### Finding the pressure that gives GeSb2Te2Se2 (R-3m) a chosen density

For GeSb2Te2Se2 (R-3m), we searched for the pressure at which the density equals 6.681 g/cm³ to within 0.020 g/cm³, using PBEsol as implemented in VASP. The setting can take only the values 0, 1, 2, 3 and 4 GPa, and no other values were available for the calculations.

Starting at 0 GPa, we obtain 6.641 g/cm³.
At this point the value is too low. It is known that pressure raises the density. Following this, we chose 1 GPa, which gives 6.755 g/cm³.
No available setting meets the tolerance. The results for 0 GPa and 1 GPa, which are neighbours, bracket the target of 6.681 g/cm³, and of the two, 0 GPa comes closest with 6.641 g/cm³. Linear interpolation puts the target at about 0.4 GPa.